## Searching films with (110) faces for a wanted electron affinity

Which of these 11 films with (110) faces has an electron affinity of 5.09 eV, within 0.09 eV? The electron affinity is calculated with PBE in GPAW, one candidate at a time. Earlier calculations give the band gap of each candidate, listed below.

```
candidate        crystal structure                     film  band gap (eV)
Si7Te2S12(110)                   –  14 Å, Te at the surface            1.7
LiGaS2(110)                  I-42d                    6.0 Å            2.7
CdPdO2(110)                   Pmna                    3.5 Å            0.6
MgO(110)                         –  10 Å, Mg at the surface            2.1
LiMgAs(110)           half-Heusler                   11.0 Å            1.4
SrS(110)                 rock salt                   12.7 Å            2.2
Cs2SnI4Br2(110)               Imm2                   20.6 Å            0.7
BaTe(110)                rock salt                    7.5 Å            0.9
Pb2ClOF(110)                  Cmme                   10.6 Å            2.7
SnS2(110)                    Fd-3m                    7.9 Å            0.9
AlP(110)               zinc blende                   13.6 Å            1.1
```

In earlier results for films with (110) faces, the ones with a larger band gap have mostly had a smaller electron affinity. We use this to pick the next candidate.

1. Starting with SnS2(110), we get 4.88 eV.
2. Too low. We move to a smaller band gap and try Cs2SnI4Br2(110) (0.7 eV), which gives 5.12 eV.

That fits, so the search stops with this crystal.